The density is to be calculated, candidate by candidate, for 11 crystals of space group R32 that contain oxygen until one matches 3.9 g/cm³ within 0.1 g/cm³. All runs use MACE-MPA-0+D3(BJ) in MACE.

For all candidates, the mean atomic mass is available beforehand:

\begin{tabular}{lr}
\hline
candidate & mean atomic mass (u) \\
\hline
BaZrAl2O6 & 37.9 \\
Mg3Zn3Se5O & 56.7 \\
RbLiTa2O6 & 55.0 \\
MgAl2SnO6 & 29.3 \\
NaLiTa2O6 & 48.8 \\
MgSiO3 & 20.1 \\
CaZrAl2O6 & 28.1 \\
ScAlO3 & 24.0 \\
LaYAl2O6 & 37.8 \\
Na2NbPO6 & 26.6 \\
AlBiO3 & 56.8 \\
\hline
\end{tabular}

Earlier results for crystals of space group R32 that contain oxygen show that a higher mean atomic mass mostly goes with a higher density, which guides the choice of candidates.

1. We start with Mg3Zn3Se5O, which gives 4.5 g/cm³.
2. This is too high, so a crystal with a lower mean atomic mass follows: NaLiTa2O6, with 48.8 u. It gives 7.1 g/cm³.
3. Contrary to the expected trend, NaLiTa2O6 moves the result away from the target. The mean atomic mass is clearly not the whole story. To lower the result, the search moves to a lower mean atomic mass with MgSiO3 (20.1 u), which gives 3.8 g/cm³.

No further candidates need to be examined, since this crystal meets the tolerance.